Selection of crystals that contain tin by minimum direct gap

Starting from 13 crystals that contain tin, candidates were calculated one by one with r2SCAN in the unnamed code to find one with a minimum direct gap of 0.75 eV, within 0.10 eV.

For each candidate, the volume per atom from earlier calculations is given here.

\begin{tabular}{lr}
\hline
candidate & volume per atom (Å³) \\
\hline
ZrHf2SnO8 (I-42m) & 11.28 \\
Si3Ge4Sn (P-4m2) & 22.99 \\
Si2Sn (I4\_1/amd) & 24.63 \\
BaSrHfSnO6 (P4/nmm) & 14.02 \\
ZnSnAsP (Cc) & 23.90 \\
SnPb3Se4 (C2/m) & 28.93 \\
SnSO (P2\_13) & 15.67 \\
ZnSi2SnO7 (C2) & 11.29 \\
SiGeSn2O8 (I-4m2) & 10.99 \\
RbSnI3 (cubic perovskite) & 47.75 \\
Ge3Sn3N8 (Cc) & 14.42 \\
Sn2SeS3 (R-3m) & 24.56 \\
Ba2SrSn3O9 (P4/mmm) & 13.86 \\
\hline
\end{tabular}

In earlier results for crystals that contain tin, those with a larger volume per atom mostly had a smaller minimum direct gap, and this trend guided the search.

SnPb3Se4 was taken as the first candidate. Its minimum direct gap was 0.34 eV. Being too low, this pointed to a crystal with a smaller volume per atom. The choice was Si2Sn, with 24.63 Å³, and it gave 0.24 eV. Si2Sn did not follow the rule of thumb, and its result lay further from the target. The volume per atom was thus not all that counted, and the search went on. Since the value was too low, Si3Ge4Sn was calculated next, as its volume per atom of 22.99 Å³ was smaller. The result was 0.49 eV. This was too low, so a crystal with a smaller volume per atom came next: SnSO, with a volume per atom of 15.67 Å³. It gave 0.73 eV. This was the crystal that had been looked for, and the search ended after four runs.